At which pressure does the volume per atom of TiSnPb2O6 (Pmm2) come to 12.833 Å³, within 0.040 Å³? Calculations with PBEsol in VASP answer this. Keep in mind that calculations are possible at 0, 2, 4, 6 and 8 GPa only.

A first calculation at 0 GPa yields 13.152 Å³. So far the result is too high, and it is known that pressure lowers the volume per atom. The search therefore continues with 4 GPa and obtains 12.758 Å³. Between 0 GPa and 4 GPa the target must be crossed, so we run at 2 GPa and obtain 12.942 Å³. Between the neighbouring settings 2 GPa and 4 GPa, the results bracket 12.833 Å³, yet both miss the tolerance. Of the two, 4 GPa comes closest with 12.758 Å³. Interpolating linearly, the target would be reached near 3.2 GPa.

To summarise, the next table shows all of these runs in the order they were performed.

```
pressure (GPa)  volume per atom (Å³)
0                             13.152
4                             12.758
2                             12.942
```